Our goal: tune the biaxial strain in the (0001) plane until the volume per atom of LaFe3B4O12 (R32) comes to 10.668 Å³, to within 0.010 Å³. Each run is a PET-OMat-S calculation done in UPET. The settings we can run are -0.75, 0, +0.75 and +1.5 %, and those are the only ones available to us.

First we try 0 %. The result is 10.565 Å³. The result is too low. It helps to recall that stretching a crystal usually gives it more volume. Following that, we try +0.75 %, which gives 10.637 Å³.

We keep going in the same direction, to +1.5 %, since the last step didn't reach the target. The result is 10.710 Å³. There is no setting left to try. Between +0.75 % and +1.5 %, which are neighbours, the result passes 10.668 Å³, but both runs fall outside the tolerance. We report +0.75 % as the closest, with 10.637 Å³, and note that a straight line between the two results gives about +1.07 %.